### KScO2 (R-3m): maximum zone-centre phonon frequency without LO shift as a function of biaxial strain in the (0001) plane

The question addressed was at what biaxial strain in the (0001) plane the maximum zone-centre phonon frequency without LO shift of KScO2 (R-3m) would be 523 cm⁻¹, with a tolerance of 2 cm⁻¹. It was answered by a series of PBE calculations in VASP. No settings other than -1.6, -0.8, 0, +0.8 and +1.6 % could be used for the runs.

The search began at +0.8 %, where the result was 499 cm⁻¹. The result fell short of the target. With only one run, the direction of change was not yet known, so a further run was made at 0 %, which gave 507 cm⁻¹. From a linear estimate based on the last two runs, the target was expected at about -1.60 %. The next run, at -1.6 %, gave 522 cm⁻¹. As this was within the tolerance, the search stopped at that point.